For In2BSb3 (Imm2), the mean nearest-neighbour distance should reach 2.4793 Å, within 0.0007 Å. The strain along [001] under uniaxial stress needed is found with r2SCAN in VASP 6.6.1. Calculations are available only at -2.4, -1.2, 0, +1.2 and +2.4 %.

The search starts at 0 %, which gives 2.4856 Å.
-2.4 % comes next and gives 2.4790 Å. It was chosen because the value so far is too high and stretching a crystal usually moves its atoms apart.
The search therefore ends, since the result is within the tolerance.